At which shear strain between [100] and [001] does the mean nearest-neighbour distance of CuPt (P4/mmm) reach 2.596 Å, within 0.001 Å? Calculations with PBE in VASP 6.6.1 answer this. Each candidate setting must come from this list: 0, +0.75, +1.5 and +2.25 %.

A first calculation at 0 % yields 2.607 Å.
The search starts at an extreme setting, and the value there is too high. That leaves only one direction to go. Setting +1.5 % comes next and yields 2.598 Å.
That step helped but fell short, and the next run goes further, to +2.25 %, yielding 2.592 Å.
Between +1.5 % and +2.25 %, which are adjacent settings, the result passes through 2.596 Å somewhere, but neither setting lands close enough. +1.5 % gets nearest, at 2.598 Å. A straight-line estimate places the crossing at about +1.75 %.